## A crystal with the target maximum zone-centre phonon frequency without LO shift among crystals of the WC type

I looked for a crystal among 15 crystals of the WC type with a maximum zone-centre phonon frequency without LO shift of 380.6 cm⁻¹, within 10.0 cm⁻¹, calculating the maximum zone-centre phonon frequency without LO shift for one candidate at a time with PET-MAD-S 1.6 in UPET.

The bulk modulus of each candidate is known from earlier calculations and is listed below.

| candidate | bulk modulus (GPa) |
|---|---|
| TaN | 261.36 |
| MoP | 196.15 |
| CrN | 267.64 |
| MoN | 261.01 |
| LuMg | 41.09 |
| WP | 253.29 |
| SrLa | 15.76 |
| AlAg | 91.77 |
| VN | 298.42 |
| WN | 350.35 |
| TaC | 220.66 |
| AuRu | 209.15 |
| TaP | 163.49 |
| CuIr | 221.65 |
| NbP | 169.05 |

For crystals of the WC type, earlier calculations show that the maximum zone-centre phonon frequency without LO shift mostly rises with the bulk modulus: a higher bulk modulus usually comes with a higher maximum zone-centre phonon frequency without LO shift. This guided my choice.

Starting with CuIr, I obtain 248.7 cm⁻¹. Because this is too low, I picked VN next, with a higher bulk modulus (298.42 GPa). The calculation yields 614.4 cm⁻¹. Linearly, the last two results suggest a bulk modulus of roughly 249.34 GPa. The nearest remaining candidate, WP (253.29 GPa), gives 383.8 cm⁻¹. This crystal is therefore the one I was looking for.